For InTlAsBr (Fmmm), the question is which biaxial strain in the (100) plane yields a density of 7.169 g/cm³, within 0.020 g/cm³. The answer is sought through PBEsol calculations performed with GPAW. Only the settings -2, -1, 0, +1 and +2 % are accessible to the calculations.

The run at 0 % returns 7.082 g/cm³. At this stage the result is too low. It is known that stretching a crystal usually lowers its density. The search therefore moves to -1 %, where the value is 7.178 g/cm³. With this result inside the tolerance, the search stops. An interpolation between the runs places the exact value of 7.169 g/cm³ at approximately -0.91 %.